We search 14 crystals of space group Cm for one with a band gap of 0.40 eV, within 0.06 eV. One candidate at a time is calculated with PBE in CP2K. Earlier calculations give the formation energy of each candidate, as listed below.

```json
[
  {"candidate": "ScInN2", "formation energy (eV/atom)": -0.773},
  {"candidate": "GeC", "formation energy (eV/atom)": 0.674},
  {"candidate": "LiSbSe2", "formation energy (eV/atom)": -0.613},
  {"candidate": "Si5Ge3SnC3", "formation energy (eV/atom)": 0.349},
  {"candidate": "Zn2Ga3InO8", "formation energy (eV/atom)": -1.611},
  {"candidate": "Al5GaAsP5", "formation energy (eV/atom)": -0.613},
  {"candidate": "AlGaIn4Sb3As3", "formation energy (eV/atom)": -0.166},
  {"candidate": "Co2NiRuSi8", "formation energy (eV/atom)": -0.388},
  {"candidate": "SnGeSiC", "formation energy (eV/atom)": 0.504},
  {"candidate": "In6AsP5", "formation energy (eV/atom)": -0.256},
  {"candidate": "AlGa4P4N", "formation energy (eV/atom)": -0.398},
  {"candidate": "Ca4LiGaAs4", "formation energy (eV/atom)": -0.985},
  {"candidate": "YSc3Al2N6", "formation energy (eV/atom)": -1.552},
  {"candidate": "La4Lu2ScAlO12", "formation energy (eV/atom)": -3.288}
]
```

For crystals of space group Cm, earlier results give a useful rule: when the formation energy is higher, the band gap is mostly smaller. The choice below follows this rule. Starting with Al5GaAsP5, we obtain 1.62 eV. The value exceeds the target, so a crystal with a higher formation energy comes next. For GeC, with 0.674 eV/atom, the result is 0.00 eV. From the last two results, a straight line points to a formation energy near 0.356 eV/atom. Si5Ge3SnC3 is nearest among those left, with 0.349 eV/atom, and gives 0.00 eV. The result is below the target. The next choice is a crystal with a lower formation energy: AlGaIn4Sb3As3, at −0.166 eV/atom. It gives 0.00 eV. The value is short of the target, so a crystal with a lower formation energy comes next. For AlGa4P4N, with −0.398 eV/atom, the result is 0.44 eV. This matches the target of 0.40 eV within the tolerance, so this crystal is the one we are looking for.